**Screening crystals that contain palladium for a given elastic constant C44**

Among 13 crystals that contain palladium, one is sought whose elastic constant C44 equals 66.9 GPa to within 4.0 GPa. Calculations with MACE-MPA-0 in MACE are made for a single candidate at a time. The volume per atom of each candidate is known from earlier calculations and is listed below.

```
candidate   structure  volume per atom (Å³)
FePd        CsCl type                14.352
Fe2CoNi4Pd     P4/mmm                11.851
Fe3Pd2           R-3m                13.776
FeNi4Pd         P-3m1                12.067
ZnCo3PdPt3       P4mm                13.739
Pd4PtGe         P-6m2                15.581
Pd6SiGe2          P-6                15.202
Fe5Co2Pd3      P4/mmm                13.122
Pd8SiGe3        P-6m2                15.176
FePd2Pt       Heusler                15.178
In3Pd8Sb        P-6m2                17.355
Pd2Si3Ge        Pn-3m                17.083
FeAuPd6        P4/mmm                15.409
```

Earlier results for crystals that contain palladium show that those with a larger volume per atom mostly have a lower elastic constant C44, and this guides the choice of candidates.

The first candidate is Fe5Co2Pd3, whose elastic constant C44 comes out at 100.0 GPa. The result lies above the target. The next choice, FePd, has a larger volume per atom of 14.352 Å³ and gives 92.3 GPa. This is too high, so a crystal with a larger volume per atom comes next: FeAuPd6, whose volume per atom is 15.409 Å³. It gives 82.1 GPa. Linear estimate from the last two results: volume per atom about 16.984 Å³. Closest remaining candidate: Pd2Si3Ge, at 17.083 Å³. Result: 0.0 GPa. Drawing a straight line through the two latest results gives a volume per atom of about 15.719 Å³. Pd4PtGe, with 15.581 Å³, is the nearest of those remaining and gives 15.5 GPa. The search ends without a match. Judging by the results so far and the rule used to guide the search, the sought crystal should have a volume per atom between 15.409 Å³ and 15.581 Å³, yet none of the untried candidates falls within that range. The closest result was that of FeAuPd6, at 82.1 GPa.